The target is an effective electron mass of 0.451 mₑ, within 0.020 mₑ, among 10 crystals that contain potassium. Each candidate is calculated separately with PBE in SIESTA 5.4.2. The table lists the band gap of each candidate from earlier calculations.

| candidate | structure | band gap (eV) |
|---|---|---|
| K2ZrAl2O6 | R-3m | 2.74 |
| KO | P-62m | 2.07 |
| K2ZrAlBO6 | R3m | 3.48 |
| KYHf2O6 | Fm-3m | 2.50 |
| K2Be2AsP | P-6m2 | 0.86 |
| KNaTaNbO6 | R3m | 2.06 |
| K2PtBr6 | Fm-3m | 0.91 |
| KLa2TaO6 | P4mm | 2.01 |
| K4HBr3 | Pm-3m | 3.33 |
| KNaO | half-Heusler | 1.71 |

In earlier results for crystals that contain potassium, band gap and effective electron mass mostly rise together, a larger band gap coming with a larger effective electron mass. The next candidate is chosen accordingly.

1. The search starts with KNaO: 0.355 mₑ.
2. Too low. Moving to a larger band gap, the next candidate is KO (2.07 eV), which yields 0.874 mₑ.
3. The last two results, joined by a straight line, suggest a band gap of about 1.78 eV. Among the rest, KLa2TaO6 (2.01 eV) is nearest. It gives 0.452 mₑ.

This crystal is the one looked for, found after three runs.